We searched for the biaxial strain in the (001) plane that brought the in-plane stress of AlCo2CuO4 (C2/m) to −5.936 GPa, within 0.700 GPa, using PBE calculations in VASP 6.6.1. The available settings were -2, -1, +1 and +2 %, and no runs were made at other values.

We started at +2 %, which gave 6.443 GPa. The result was too high, and it is known that more stretching needs more tensile stress. The search therefore moved to +1 %, which gave 3.319 GPa. The last two runs, joined by a straight line, pointed to about −2.0 %. The next run was therefore made at −2 %, the nearest available setting, and gave −7.242 GPa. Because the runs at −2 % and +1 % lay on either side of the target, the calculation was repeated at −1 %, between them, giving −3.537 GPa. No setting met the requirement. The neighbouring settings −2 % and −1 % gave results on either side of −5.936 GPa, and both were outside the tolerance. −2 % came closest, at −7.242 GPa, and linear interpolation placed the target at roughly −1.6 %.